### Young's modulus of GaSb (zinc blende) as a function of share of Sb replaced by P

We want the share of Sb replaced by P at which GaSb (zinc blende) has a Young's modulus of 100.8 GPa, with a tolerance of 2.0 GPa. Each run is a PET-OMat-S calculation in UPET. Runs can be done at 0, 25, 50, 75 and 100 %, and at no other setting.

The first run, at 0 %, gives 74.0 GPa. The result of the first run, made at the edge of the range of settings, was below the target. This leaves settings on one side only. Of these, 50 % is run next, with the result 89.7 GPa. The linear estimate from the last two runs is about 85 %. At 75 %, the nearest available setting, the result is 100.9 GPa. The value is close enough to the target of 100.8 GPa, so no further run is needed.